At which pressure does the lattice parameter a of PdReTe4 (P-3m1) come to 3.9257 Å, within 0.0040 Å? Calculations with rev-vdW-DF2, run in VASP 6.6.1, are used to settle this. No runs can be made between the listed settings, which are 0, 1.5, 3 and 6 GPa.

A first calculation at 0 GPa yields 3.9450 Å. The latest result is too high. The next setting is taken from the side indicated by the fact that pressure usually shortens the lattice parameters, so the search proceeds to 3 GPa, where the value is 3.9064 Å. A straight line through the last two runs reaches the target at about 1.5 GPa. The nearest available setting is 1.5 GPa, which gives 3.9250 Å. This meets the target within the allowed tolerance, and the search ends with three runs in total.